# Control of the pressure to set the density of Y2Hf2O7 (Fd-3m)

Calculations with PBEsol (VASP 6.6.1) are used to find the pressure that brings the density of Y2Hf2O7 (Fd-3m) to 7.682 g/cm³, within 0.030 g/cm³. Calculations are available only at the following settings: 0, 4, 8 and 16 GPa.

Starting at 16 GPa, the calculation returns 8.266 g/cm³.

The result so far is too high. Given that pressure raises the density, 4 GPa is chosen next and yields 7.831 g/cm³.

Taking the last two results as linear gives about -0.1 GPa for the target. The nearest available setting is 0 GPa, with 7.668 g/cm³.

The target of 7.682 g/cm³ is thus reached within tolerance after three runs.